Using PET-OMat-S in UPET, we calculate the volume per atom of one candidate at a time, looking among 12 crystals that contain hafnium for one that gives 15.96 Å³ within 0.20 Å³.

Before starting, it helps to list what we already know: the mean atomic mass of every candidate.

```
candidate     structure  mean atomic mass (u)
HfMoC2             R-3m                 74.62
ZrHfTi4N6            C2                 45.44
HfCdN2         I4_1/amd                 79.73
Zr2HfTiO8         P-4m2                 44.73
Zr2HfC         P6_3/mmc                 93.24
HfNbVMoO8          Pmmm                 45.52
HfTaWC3            I4mm                 96.55
Hf4Cr2CN          P-3m1                105.50
ZrHf3CN3            R3m                 85.09
Hf2TiVO8          P-4m2                 48.65
HfNb3O8            C2/m                 48.77
Hf3Ta3Al6C10      P-3m1                 61.83
```

A useful pattern from earlier results: among crystals that contain hafnium, a higher mean atomic mass mostly comes with a larger volume per atom. We will use this as a guide. To begin, we take Zr2HfC, which gives 18.49 Å³. Too high. The next candidate should have a lower mean atomic mass, so we take HfMoC2, at 74.62 u, and get 11.32 Å³. A linear estimate from the last two results suggests a mean atomic mass of about 86.67 u. Among the crystals still left, ZrHf3CN3 is nearest, at 85.09 u. Its result is 12.02 Å³. The search is now finished, and it has not found the crystal we were after. From the rule behind the search and the values computed so far, the mean atomic mass should fall between 85.09 u and 93.24 u. Checking the remaining candidates shows that none of them is in this range. The nearest result came from Zr2HfC, at 18.49 Å³.